We calculate the volume per atom of Li2MgPb (P6_3/mmc) with PBEsol in GPAW at several values of the biaxial strain in the (10-10) plane until it equals 21.239 Å³ within 0.090 Å³. Runs are possible only at -2.4, -1.2, 0, +1.2 and +2.4 %.

At 0 %: 22.098 Å³. Stretching a crystal usually gives it more volume. With the value too high, the search moves to -2.4 %, which gives 21.269 Å³. This meets the target: -2.4 % gives 21.269 Å³, after two runs.